Matching a wanted maximum zone-centre phonon frequency without LO shift within a set of crystals of space group P6_3/mmc

This brief records a search among 12 crystals of space group P6_3/mmc for a maximum zone-centre phonon frequency without LO shift of 303 cm⁻¹ (tolerance 20 cm⁻¹). Each candidate is calculated in turn with UPET at the PET-OMAD-S level. The table below lists the volume per atom of each candidate, taken from previous calculations.

```
candidate  volume per atom (Å³)
BaAuSb                   30.113
AlW2N                    12.633
InCuO2                   13.656
GaCN2                    10.866
Sn2SN2                   14.873
Hf4AlN3                  13.410
AlW4C3                   11.868
Nb2AsC                   14.063
InAgO2                   14.677
NaNbSe2                  19.990
InAuO2                   14.641
ScInS2                   21.441
```

For crystals of space group P6_3/mmc, previous results indicate that the maximum zone-centre phonon frequency without LO shift is mostly lower where the volume per atom is larger. The choice of candidates is guided accordingly.

Calculation begins with Sn2SN2, which gives 568 cm⁻¹. Being too high, the last result points to a larger volume per atom. NaNbSe2, with 19.990 Å³, is calculated next and gives 304 cm⁻¹. This candidate satisfies the target within the tolerance, which completes the search after two runs.